# Control of the lattice parameter a of RhRu (C2) through the pressure

This section finds the pressure that gives RhRu (C2) a lattice parameter a of 8.0544 Å, within 0.0060 Å. All runs used PBEsol as implemented in GPAW. Only 0, 4, 8, 12 and 16 GPa are available as settings for the runs.

We started at 0 GPa. This gives 8.0845 Å. The current result is too high. Because pressure usually shortens the lattice parameters, the search moved to 8 GPa, which gave 8.0184 Å.

From a straight line through the last two results, the target lies at about 3.6 GPa. At 4 GPa, the closest setting, the value is 8.0503 Å. This meets the target within the tolerance. The search required three runs.